Finding the biaxial strain in the (0001) plane that gives ZrHf3Se4S4 (P3m1) its target minimum direct gap

For ZrHf3Se4S4 (P3m1), we are looking for the biaxial strain in the (0001) plane that gives a minimum direct gap of 1.547 eV within 0.003 eV. Each run is an HSE06@PBE calculation in GPAW 26.7.0. The crystal structures were relaxed beforehand with PBE+D3(BJ). We can carry out the calculations at 0, +0.8, +1.6 and +2.4 %, and at no other settings.

The first run, at 0 %, gives 1.440 eV. A value that is too low from the very end of the range narrows things down to one side. Our next run therefore used +0.8 %, and it returned 1.541 eV.

Since the last step was in the right direction but too short, we pushed on to +1.6 %, which gives 1.554 eV. This search finds no suitable setting. The results for +0.8 % and +1.6 %, which are neighbours, enclose 1.547 eV without either falling inside the tolerance. +0.8 % gets closest, with 1.541 eV, and a linear interpolation suggests about +1.17 % would be needed.